## Screening crystals that contain titanium by their density of states near the Fermi level

We have 13 crystals that contain titanium. We want one with a density of states near the Fermi level of 0.920 states/eV per atom, give or take 0.030 states/eV per atom. Each candidate is calculated separately with LDA in Quantum ESPRESSO. The next table shows one known value per candidate. It is the volume per atom, taken from earlier calculations.

| candidate | volume per atom (Å³) |
|---|---|
| TiMo (Cmme) | 15.366 |
| Ti4Al2CN (P-3m1) | 12.927 |
| Ti2PtW (P4/mmm) | 14.822 |
| La2TiVO6 (Fm-3m) | 11.365 |
| TiAlWMo (F-43m) | 14.924 |
| Sr2TiMoO6 (P4/mmm) | 11.757 |
| Zr2TiNbN4 (P-6m2) | 10.600 |
| TiSi2 (I4/mmm) | 13.617 |
| Ti3Au (Pm-3n) | 15.520 |
| Ti4ZnPt (C2/m) | 15.046 |
| TiInAg2 (Heusler) | 16.893 |
| TiNiSi4 (P4/mmm) | 14.119 |
| TiNbV2N4 (P3m1) | 10.551 |

The volume per atom is a good guide here. For crystals that contain titanium, earlier results show that a larger volume per atom mostly means a higher density of states near the Fermi level. We choose candidates with this in mind.

The first candidate is Ti4Al2CN. Its density of states near the Fermi level comes out as 0.436 states/eV per atom. The result is below what we want. We turn to Ti3Au, which has a larger volume per atom of 15.520 Å³. Its calculation gives 0.933 states/eV per atom. That is a match. The crystal meets the target of 0.920 states/eV per atom, and the search ends after two runs.